## Which of the crystals of space group Amm2 reaches a target mean nearest-neighbour distance

This brief searches 11 crystals of space group Amm2 for one whose mean nearest-neighbour distance is 1.98 Å, to within 0.01 Å. Each candidate is calculated in turn with LDA, using CP2K 2026.2.

For every candidate, the mean atomic mass is known in advance and given below.

| candidate | mean atomic mass (u) |
|---|---|
| Al3InAs4 | 61.93 |
| AlGaIn2AsP3 | 61.77 |
| Al4GaIn3As8 | 70.09 |
| ZnHg3Se4 | 122.88 |
| ZnHg3S4 | 99.42 |
| Ge3Sn4C | 88.09 |
| Ga2In2SbAs3 | 89.45 |
| In4Sb3As | 112.44 |
| Sc3AlN4 | 27.23 |
| Al4Sb3As | 68.52 |
| La2I3F3 | 89.44 |

Earlier results indicate that, for crystals of space group Amm2, the mean nearest-neighbour distance is mostly larger where the mean atomic mass is higher. The choice of candidates follows this pattern.

For Al4Sb3As, the first candidate, the calculated mean nearest-neighbour distance is 2.55 Å. The result lies above the target. The next candidate therefore has a lower mean atomic mass: Sc3AlN4, at 27.23 u, which gives 1.98 Å. The result is close enough to 1.98 Å, so this crystal is the one the search was looking for.